Task: find which of 12 point defects in crystals that contain silicon has a maximum gap near the Fermi level of 0.62 eV, within 0.10 eV. Maximum gap near the Fermi level is calculated one candidate at a time with PBEsol in GPAW.

The distance to the site's neighbours of each candidate is known from earlier calculations and is listed below.

```
candidate  crystal structure                             defect  mean distance to neighbours (Å)
TiSiO4                 F-43m                             25% Ta                            1.847
Si3Ge2                  C2/m         Sb-doped, cell of 30 atoms                            2.615
SiO2                  C222_1                           12.5% As                            2.342
SiGeSn2O8               Immm                           12.5% Bi                            2.153
Si5Sn                   Imm2          C-doped, cell of 30 atoms                            1.999
SiSn3S8                    –  Sb-doped, sheet, cell of 24 atoms                            2.613
SiGe                      Cm          P-doped, cell of 36 atoms                            2.392
Si3Ge                   Pmma                            12.5% P                            2.345
SrSi6N8                 Imm2          O-doped, cell of 30 atoms                            1.690
Si7Ge5                    Cm                           7.14% Al                            2.452
Ge2SiN4                 Imma         Sb-doped, cell of 28 atoms                            2.068
Si2Ge                     Cm         In-doped, cell of 36 atoms                            2.538
```

Earlier results for point defects in crystals that contain silicon show that those with a larger distance to the site's neighbours mostly have a smaller maximum gap near the Fermi level. This guides the choice of the next candidate.

Sb-doped Si3Ge2 is calculated first and gives 0.31 eV. The result is below target. Next is In-doped Si2Ge, with a smaller distance to the site's neighbours of 2.538 Å, giving 0.27 eV. The rule of thumb fails for In-doped Si2Ge: its result is further from the target. Factors besides distance to the site's neighbours play a part. To raise the value, Si7Ge5 with 7.14% Al (distance to the site's neighbours 2.452 Å, so smaller) is tried: 0.27 eV. P-doped SiGe follows, chosen for its smaller distance to the site's neighbours of 2.392 Å. Result: 0.34 eV. A straight line through the last two results puts the target at a distance to the site's neighbours of about 2.152 Å. Closest among those left is SiGeSn2O8 with 12.5% Bi (2.153 Å), which gives 0.67 eV. Search complete: SiGeSn2O8 with 12.5% Bi, with 0.67 eV, after five runs.